### A crystal of required elastic constant C44, sought among crystals of space group R-3m

This entry seeks a crystal with an elastic constant C44 of 42.93 GPa, within 6.00 GPa, among 14 crystals of space group R-3m. Each candidate is calculated in turn with PET-OMat-S, using UPET 0.3.1.

Earlier calculations give the volume per atom of every candidate, as set out in the following table.

| candidate | volume per atom (Å³) |
|---|---|
| TiAlC2 | 10.0 |
| HfNbSi2 | 18.1 |
| Al3Rh | 15.4 |
| ZrTaC2 | 12.0 |
| Hf3Si3N8 | 11.0 |
| EuPbTe2 | 35.8 |
| Nb2W3Mo3 | 16.5 |
| ZrCdBi2 | 28.7 |
| Hf2SiC | 15.7 |
| Fe3Ni2 | 11.4 |
| Sc4Te3 | 26.1 |
| Hf2NiRuSi2 | 17.4 |
| Hf3RuN4 | 11.1 |
| AlCoNi2 | 11.6 |

For crystals of space group R-3m, earlier calculations indicate that the elastic constant C44 is mostly lower where the volume per atom is larger. The selection of candidates follows this trend. The search begins with Hf2SiC, which gives 66.59 GPa. The result exceeds the target. The next candidate is therefore HfNbSi2, whose volume per atom is larger at 18.1 Å³, and it yields 95.68 GPa. HfNbSi2 does not follow the expected tendency: its result moves away from the target, so factors other than the volume per atom play a part. With the result above the target, Sc4Te3 follows, having a volume per atom of 26.1 Å³, which is larger. Its result is 40.46 GPa. The result falls within the tolerance of the target, so this is the crystal being sought.